For SnS2 (single layer), the biaxial strain in its plane is sought at which the electron affinity equals 5.225 eV to within 0.010 eV. The calculations use r2SCAN in VASP 6.6.1. Calculations are possible at 0, +1, +2 and +3 % and at no other settings.

The initial run at 0 % gives a value of 5.147 eV. The first value, obtained at the extreme setting, falls short of the target. Only one side is left open, and the next run, with +1 %, gives 5.203 eV.

The last step went the right way but not far enough, so the next run is at +2 %. It gives 5.255 eV. The settings +1 % and +2 % are adjacent, and the target, 5.225 eV, falls between their results. Neither lies within the tolerance, so the search ends without a match. The nearest result is that of +1 %, 5.203 eV. Linear interpolation places the target at about +1.4 %.